**Finding the biaxial strain in the (001) plane at which Si2Ge (I-4m2) reaches a given in-plane stress**

I looked for the biaxial strain in the (001) plane at which the in-plane stress of Si2Ge (I-4m2) comes to -1.81 GPa, within 0.20 GPa, using SCAN in GPAW. Runs are possible only at -1, -0.5, +0.5 and +1 %.

The first run, at +0.5 %, gives 0.86 GPa.

The value so far is too high. Since more stretching needs more tensile stress, the next run was -1 %, which gave -1.79 GPa.

That is close enough to -1.81 GPa, so no further runs are needed.